## Screening crystals of 5 elements for a target density

Among 14 crystals of 5 elements, a crystal with a density of 5.492 g/cm³, within 0.200 g/cm³, was sought. Candidates were calculated one after another using SevenNet-l3i5 in SevenNet. For each candidate, the mean atomic mass was known beforehand:

<table>
<tr><th>candidate</th><th>structure</th><th>mean atomic mass (u)</th></tr>
<tr><td>Ba4ZrTiSn2O12</td><td>I4/mmm</td><td>56</td></tr>
<tr><td>Mg2Zn2Cd2S5O</td><td>Cm</td><td>48</td></tr>
<tr><td>BaSrZrHfO6</td><td>Pmmm</td><td>59</td></tr>
<tr><td>VNi2Pd3SiGe2</td><td>Pm</td><td>73</td></tr>
<tr><td>Sr2Cu2SeOF2</td><td>P4mm</td><td>54</td></tr>
<tr><td>BaSr2Zr2Nb2O12</td><td>R3m</td><td>46</td></tr>
<tr><td>InNi6SnBiSb</td><td>Pmm2</td><td>92</td></tr>
<tr><td>RbZnCO3F</td><td>P-6m2</td><td>33</td></tr>
<tr><td>Ba4TiNbSn2O12</td><td>I4/mmm</td><td>56</td></tr>
<tr><td>HfGa2Cu2SnO8</td><td>Imm2</td><td>49</td></tr>
<tr><td>Ga5SbAsPN2</td><td>Cm</td><td>60</td></tr>
<tr><td>SrNdTaZnO6</td><td>F-43m</td><td>57</td></tr>
<tr><td>Ba4ZrHfPb2O12</td><td>I4/mmm</td><td>71</td></tr>
<tr><td>MnFeCo2Ni2Pd2</td><td>Pmmm</td><td>70</td></tr>
</table>

Earlier results for crystals of 5 elements showed that those with a higher mean atomic mass mostly had a higher density. This guided the choice of candidates. Starting with Ba4TiNbSn2O12, the result was 6.463 g/cm³. Since the last result exceeded the target, Mg2Zn2Cd2S5O was tried next, as its mean atomic mass of 48 u was lower. It gave 3.801 g/cm³. The last two results, joined by a straight line, suggested a mean atomic mass of about 53 u. The next run was therefore for Sr2Cu2SeOF2, at 54 u, and gave 5.524 g/cm³. This crystal was accepted as the one sought, which ended the search.